We look for the biaxial strain in the (010) plane that brings the volume per atom of Ba2TiSnO6 (Pmm2) to 13.69 Å³, within 0.01 Å³, calculating each setting with PBEsol in VASP 6.6.1. Only the settings -0.5, 0, +0.5 and +1 % are available, so the search is limited to these values.

The first run, at 0 %, gives 13.51 Å³. The current value is too low. From physics, stretching a crystal usually gives it more volume. That points us to +0.5 %, and the run gives 13.60 Å³. Following a straight line through the two latest results, the target should lie near +1.00 %. The run at +1 %, the nearest setting, gives 13.69 Å³. The result matches the target within the tolerance, so we stop here.